### Finding the right strain along [110] under uniaxial stress for a chosen mean nearest-neighbour distance in Sc6InSnC2 (Fm-3m)

We want the strain along [110] under uniaxial stress at which Sc6InSnC2 (Fm-3m) has a mean nearest-neighbour distance of 2.4333 Å, to within 0.0010 Å, and we find it with PBE calculations in GPAW. The choice is limited to the settings that can actually be calculated, namely -2, -1, 0, +1 and +2 %.

To begin with, a run at 0 % gives 2.4559 Å. The value so far is too high. Since stretching a crystal usually moves its atoms apart, the next setting to try is -1 %, which gives 2.4449 Å. Drawing a straight line through the last two results puts the target near -2.1 %. We take -2 %, the closest setting on offer, and get 2.4340 Å. This meets the target of 2.4333 Å within the tolerance, so no further runs are needed. In all, the search took three runs.